We seek the pressure at which RbCl (rock salt) has a lattice parameter a of 6.34 Å, to within 0.01 Å. The lattice parameter a is calculated with PBEsol using Quantum ESPRESSO. Consider only 0, 0.5, 1 and 2 GPa, since runs at any other setting are not possible here.

Start with 0 GPa. The result is 6.54 Å.

The current result is too high. It is known that pressure usually shortens the lattice parameters. The search therefore moves to 0.5 GPa, which gives 6.48 Å.

A straight line through the last two runs reaches the target at about 1.67 GPa. The nearest available setting is 2 GPa, which gives 6.34 Å.

This meets the target of 6.34 Å within the tolerance. The search ends after three runs.